Determining the share of Sr replaced by Ca that yields a target volume per atom in Sr (fcc)

The question considered here is which share of Sr replaced by Ca brings the volume per atom of Sr (fcc) to 44.898 Å³, to within 0.600 Å³. It is answered by calculations in VASP with PBE. Runs were possible at 0, 12.5, 62.5, 75 and 100 % only, and the discussion below is confined to these settings.

A first run is made at 62.5 %, yielding 46.690 Å³. The value lies above the target. To establish the direction of the dependence, the calculation is repeated at 0 %, where the result is 54.657 Å³. Linear estimation from the two latest runs suggests a setting of about 77 %. The nearest available choice, 75 %, is calculated next and yields 45.167 Å³. As this value is within the tolerance of the target, the search is concluded, having required three runs in total.